## Finding the thickness of a film with (010) faces that gives Ga3AlAs4 (Cm) a chosen ionisation energy

This section looks for the thickness of a film with (010) faces at which the ionisation energy of Ga3AlAs4 (Cm) comes to 5.33 eV (to within 0.02 eV). The calculations use PBE in VASP 6.6.1. Runs are possible at 4.1, 6.1, 8.1 and 10.2 Å and at no other settings.

At 8.1 Å, the starting point, the result is 5.26 eV. The value is too low. A single run cannot tell us in which direction to move, so we try 10.2 Å next, which gives 5.18 eV. The last step went the wrong way, so the next run is at 6.1 Å, on the other side. It gives 5.34 eV. That is close enough to the target to count, and the search ends here.